The goal is the biaxial strain in the (11-20) plane that brings the volume per atom of Hf2Si3C5 (P3m1) to 12.99 Å³, with a tolerance of 0.03 Å³. The runs use PBEsol in VASP 6.6.1. For this question, the workflow performs runs at 0, +1, +2 and +3 % and at no intermediate setting.

The search begins at 0 %, with a result of 12.43 Å³. Because stretching a crystal usually gives it more volume, a result that is too low points to +1 % as the next setting. That run gives 12.61 Å³. The last two runs, joined by a straight line, point to roughly +3.1 %. At +3 %, the nearest available setting, the result is 12.99 Å³. The search ends at +3 % with 12.99 Å³, close enough to 12.99 Å³, after three runs.